This part looks for a crystal among 14 crystals of space group R-3m whose density is 4.3 g/cm³, with a tolerance of 0.3 g/cm³. Candidates are calculated one after the other with PBEsol+D4, using VASP.

Before the search starts, the mean atomic mass of each candidate is known. The values are given below.

```
candidate  mean atomic mass (u)
VWC2                         65
MoS2                         53
Bi                          209
As                           75
BiTe                        168
Te                          128
PtTe                        161
GeCN2                        28
CoO                          37
Bi2Se3                      131
PdPt                        151
Sb                          122
NaCrO2                       27
Cu2IBr                       83
```

For crystals of space group R-3m, previous calculations suggest that a higher mean atomic mass usually goes together with a higher density. The search made use of this trend.

1. The first calculation is for VWC2 and gives 11.4 g/cm³.
2. This is too high, so the next candidate has a lower mean atomic mass: NaCrO2, with 27 u. It gives 4.4 g/cm³.

The result is within the tolerance, which means this crystal is the answer, found after two runs.